## Screening crystals that contain aluminium by formation energy

Using VASP with PBE, the formation energy is calculated for one candidate at a time, to find which of 13 crystals that contain aluminium has a value of −0.59 eV/atom, within 0.05 eV/atom.

For each candidate, the volume per atom has been calculated before, and the values are given in the table below.

| candidate | structure | volume per atom (Å³) |
|---|---|---|
| Al2In3Sb5 | C2 | 33.8 |
| ScAl5N6 | R32 | 10.6 |
| Al3Ga2BAs6 | P3m1 | 22.1 |
| CsAlS2 | Fd-3m | 33.2 |
| GaAlAs2 | F-43m | 23.6 |
| YScAlInN4 | Pmm2 | 12.2 |
| AlGa2As3 | C222 | 23.7 |
| ZnAlGa3CdO8 | Cm | 11.1 |
| Al2Ni7Si2 | P-6m2 | 11.9 |
| YAl2InN4 | Cmmm | 11.6 |
| LuAl2Ni3 | P6/mmm | 14.6 |
| V6Al2Fe4B | Fd-3m | 12.2 |
| AlPb | R-3m | 25.7 |

Earlier results for crystals that contain aluminium show that those with a larger volume per atom mostly also have a higher formation energy. This was used to guide the choice of candidates.

1. Starting with AlGa2As3, the formation energy comes out as −0.39 eV/atom.
2. The result lies above the target, so Al3Ga2BAs6 is tried next, as its volume per atom is smaller (22.1 Å³). It gives −0.23 eV/atom.
3. The result for Al3Ga2BAs6 does not follow the rule of thumb and lies further from the target. This means that other things besides the volume per atom play a part, and the search goes on. Since the result is above the target, a crystal with a smaller volume per atom is chosen next. This is LuAl2Ni3, whose volume per atom is 14.6 Å³, and it gives −0.60 eV/atom.

This is within the tolerance of the target, so this crystal is the one that was looked for.